### Finding the pressure that gives Au (fcc) a set Fermi velocity

We want the pressure at which the Fermi velocity of Au (fcc) reaches 13.90 ×10⁵ m/s, within 0.02 ×10⁵ m/s. PBEsol calculations in SIESTA 5.4.2 answer this. Only a fixed set of settings is available: 0, 4, 8 and 16 GPa.

We start at 0 GPa. The result is 13.79 ×10⁵ m/s.

With the first run placed at the extreme end of the range and its result too low, the search could only move in one direction. 4 GPa was therefore tried next, giving 13.89 ×10⁵ m/s. The result is within the tolerance, so no further run is needed.